Calculations with LDA+SOC in FLEUR are used to find, among 8 crystals that contain silver, one whose Fermi velocity is 3.55 ×10⁵ m/s within 0.40 ×10⁵ m/s. Candidates are taken one at a time. All crystal structures were relaxed beforehand with PBEsol. Known values of mean atomic mass for the candidates are as follows.

| candidate | mean atomic mass (u) |
|---|---|
| AlCuAg (P3m1) | 66.13 |
| ZrAg2 (I4/mmm) | 102.32 |
| LiAg (CsCl type) | 57.41 |
| MgAg (CsCl type) | 66.09 |
| AgMo (Pmma) | 101.91 |
| TaAgRu2 (Heusler) | 122.74 |
| ZnAg (CsCl type) | 86.62 |
| ScAg (CsCl type) | 76.41 |

Earlier results for crystals that contain silver show that those with a higher mean atomic mass mostly have a lower Fermi velocity. This trend, which holds for crystals that contain silver, guides the choice of candidates.

The first calculation, for MgAg, yields 12.87 ×10⁵ m/s. This is too high, so the next candidate has a higher mean atomic mass: ZrAg2, with 102.32 u. It gives 2.52 ×10⁵ m/s. The last two results, taken on a straight line, point to a mean atomic mass of about 98.71 u. Of those still untried, AgMo (101.91 u) lies closest, and it gives 3.83 ×10⁵ m/s. This is the crystal sought, as its value is close enough to 3.55 ×10⁵ m/s.